Finding the biaxial strain in the (11-20) plane that gives MgCdTeS (R3m) the wanted volume per atom

Task: find the biaxial strain in the (11-20) plane at which the volume per atom of MgCdTeS (R3m) reaches 29.129 Å³, within 0.010 Å³. We answer this with CHGNet 0.3.0 calculations in the chgnet package. Pick the setting from this list: -1, -0.5, 0, +0.5 and +1 %. Other values cannot be run.

First we calculate at 0 %. This gives 29.205 Å³. The value so far is too high. Since stretching a crystal usually gives it more volume, we move to -1 %. It gives 29.071 Å³.

A straight line through the last two points crosses the target near -0.57 %. The closest setting we can run is -0.5 %. It gives 29.134 Å³. This lies within the tolerance. The search took three runs.